For KLaHf2O6 (P4/mmm), at which pressure does the lattice parameter c come to 8.1791 Å within 0.0040 Å? This is settled by PBEsol+D3(BJ)-ATM calculations in the unnamed plane-wave code. We can run at 0, 1.5, 3 and 6 GPa and at no other settings.

Starting at 0 GPa, the result is 8.2151 Å.

Because pressure usually shortens the lattice parameters, and the current value is too high, 3 GPa is the setting to try next. It gives 8.1787 Å.

Inside the tolerance, so no further runs are needed. Two runs in all.

If one interpolates between the runs, the setting for exactly 8.1791 Å comes out near 2.97 GPa.